Of 13 tungsten-doped crystals, the one whose maximum gap near the Fermi level equals 1.0 eV to within 0.2 eV is to be identified. Calculations are done singly, with HSE06 using the unnamed plane-wave code.

For each candidate, the distance to the site's neighbours is available from earlier work and is summarised here.

| candidate | crystal structure | defect | mean distance to neighbours (Å) |
|---|---|---|---|
| SiN2 | Pa-3 | W-doped, cell of 48 atoms | 2.0333 |
| HfO2 | P4_2/nmc | W-doped, cell of 48 atoms | 2.0237 |
| ZnS | wurtzite | W-doped, cell of 36 atoms | 2.3541 |
| Si2N2O | Cmc2_1 | W-doped, cell of 60 atoms | 1.9392 |
| ZrO2 | P2_1/c | W-doped, cell of 24 atoms | 2.1064 |
| Cu2ZnSnS4 | I-42m | W-doped, cell of 40 atoms | 2.3101 |
| CaF2 | fluorite | W-doped, cell of 24 atoms | 2.4205 |
| Cu2ZnSnSe4 | I-4 | W-doped, cell of 40 atoms | 2.4363 |
| LaVO4 | P2_1/c | W-doped, cell of 24 atoms | 1.7963 |
| TiO2 | Pnma | W-doped, cell of 24 atoms | 2.0053 |
| BaMoO4 | I4_1/a | W-doped, cell of 24 atoms | 1.7754 |
| HfSiO4 | I4_1/amd | W-doped, cell of 48 atoms | 1.8658 |
| MgMoO4 | C2/m | W-doped, cell of 24 atoms | 1.7702 |

Previous results for tungsten-doped crystals point to an opposing tendency, namely that a larger distance to the site's neighbours mostly accompanies a smaller maximum gap near the Fermi level. This informs the choice. Starting with W-doped SiN2, the result was 2.3 eV. The value lies above the target. The next calculation was for W-doped Cu2ZnSnS4, which has a larger distance to the site's neighbours (2.3101 Å), and the result was 1.0 eV. The result matches the target of 1.0 eV, so this is the crystal that was looked for. The search took two runs.